Question: at which biaxial strain in the (0001) plane does the volume per atom of AlGaIn2O6 (R3) reach 10.681 Å³, within 0.030 Å³? We answer this with PBE+D3(BJ) calculations in VASP. Runs can be done at -4.5, -3, -1.5 and 0 % and nowhere else. Any answer has to come from one of these settings.

Run 1 is at 0 % and gives 11.062 Å³. The last result is too high. The relevant physics is that stretching a crystal usually gives it more volume. -1.5 % lies on the side this suggests. Its result is 10.873 Å³.

A linear estimate from the last two points puts the target near -3.0 %. We run -3 %, the closest setting. It gives 10.689 Å³. This value is close enough to the target of 10.681 Å³. The search took three runs.